Which of 9 carbon interstitials has a defect formation energy of 1.662 eV, within 0.200 eV? We calculate the defect formation energy one candidate at a time with PBEsol in VASP 6.6.1. The candidates and their maximum shifts of a host atom, known from earlier calculations, appear in the table.

| candidate | crystal structure | defect | max. shift of a host atom (Å) |
|---|---|---|---|
| Pd | P6_3/mmc | C interstitial, cell of 37 atoms | 0.06 |
| ScTaB4 | Pmmm | C interstitial, cell of 25 atoms | 0.49 |
| ZrTiH4 | C2/m | C interstitial, cell of 25 atoms | 0.14 |
| HfTiNbC3 | P3m1 | C interstitial, cell of 25 atoms | 0.33 |
| Ba3Mo2O7 | I4/mmm | C interstitial, cell of 25 atoms | 0.18 |
| HfNb3C4 | R-3m | C interstitial, cell of 33 atoms | 0.34 |
| Co | fcc | C interstitial, cell of 28 atoms | 0.10 |
| TaMoN2 | P-3m1 | C interstitial, cell of 37 atoms | 0.30 |
| Hf4CN3 | I4/mmm | C interstitial, cell of 33 atoms | 1.42 |

Earlier results for carbon interstitials show that those with a larger maximum shift of a host atom mostly have a higher defect formation energy, and this guides the choice. For the C interstitial in HfTiNbC3, the first candidate, we get 4.199 eV. Too high. We therefore turn to the C interstitial in Pd, whose maximum shift of a host atom is smaller at 0.06 Å, and obtain 0.444 eV. A linear estimate from the last two results suggests a maximum shift of a host atom of roughly 0.15 Å. The closest remaining candidate is the C interstitial in ZrTiH4, with 0.14 Å, whose calculation yielded 1.612 eV. With this result the crystal matches 1.662 eV, and the search stops after three runs.